Finding the share of O replaced by N that gives ZnO (wurtzite) a chosen lattice parameter a

The task was to set the share of O replaced by N so that ZnO (wurtzite) had a lattice parameter a of 3.1987 Å, within 0.0020 Å. Calculations with PBEsol+D3 in SIESTA answered it. We could run the calculations at 0, 5.56, 12.5 and 25 % and at no other settings.

The first run was at 25 %. It gave 3.1707 Å. The first run had used the setting at one end of the range. Its result was too low. Only settings on one side were left. The next was 5.56 %. It gave 3.2047 Å. One result at 5.56 % was on one side and one at 25 % on the other. We ran at 12.5 %, between them, and got 3.1997 Å. That met the tolerance. The search was over after three runs.